This section looks for the biaxial strain in the (10-10) plane that brings the density of SrTiO3 (R-3) to 4.708 g/cm³ within 0.020 g/cm³. Each run is a PBEsol calculation in GPAW 26.7.0. The settings we are able to run are -1.5, 0, +1.5 and +3 %, and no others.

The first setting is 0 %, which gives 4.663 g/cm³. We know that stretching a crystal usually lowers its density. With the current value too low, that points towards -1.5 %, and the run there gives 4.748 g/cm³. No available setting hits the target. The settings -1.5 % and 0 % are neighbours, and 4.708 g/cm³ falls between their results without either coming close enough. The best we have is -1.5 %, which gives 4.748 g/cm³. Interpolating linearly between them, the target would be reached at about -0.8 %.